Using rev-vdW-DF2 in VASP, I calculate the formation energy of 12 crystals of space group P2_1/m one at a time until one gives -1.52 eV/atom within 0.07 eV/atom.

Below, the candidates are listed with their known mean atomic mass.

\begin{tabular}{lr}
\hline
candidate & mean atomic mass (u) \\
\hline
BaCSNCl & 46 \\
TiMoTeSe3 & 85 \\
SnTeSe & 108 \\
ReMoSe4 & 100 \\
WMoO6 & 47 \\
TiPtSe4 & 93 \\
TiSnTeSe3 & 89 \\
Sn2Se3S & 84 \\
PbCSNCl & 60 \\
Pb3SO6 & 75 \\
ZnSnO2 & 54 \\
ScHO2 & 19 \\
\hline
\end{tabular}

For crystals of space group P2_1/m, a higher mean atomic mass has mostly gone with a higher formation energy in earlier results, and this guided my choice.

1. WMoO6 comes first, and its formation energy is -2.15 eV/atom.
2. To bring the value up, I pick Pb3SO6, with a higher mean atomic mass (75 u), and get -1.48 eV/atom.

With this result, the search is complete. This is the crystal I was after.